The task is to find the share of Pd replaced by Cu that gives Co4Pd3 (C2/m) a lattice parameter a of 11.0474 Å. The result may differ from the target by 0.0020 Å. Each run uses PBEsol in the unnamed plane-wave code. The only settings that can be computed are 0, 6.67, 11.11 and 16.67 %.

The first run is at 6.67 %. It gives 11.0414 Å. The value so far is too low. The direction of change is not yet known. A run at 16.67 % is made to find it. It gives 11.0530 Å.

Drawing a straight line through the last two results gives about 11.8 % for the target. The nearest setting available is 11.11 %. It yields 11.0461 Å. That meets the target of 11.0474 Å. No further runs are needed.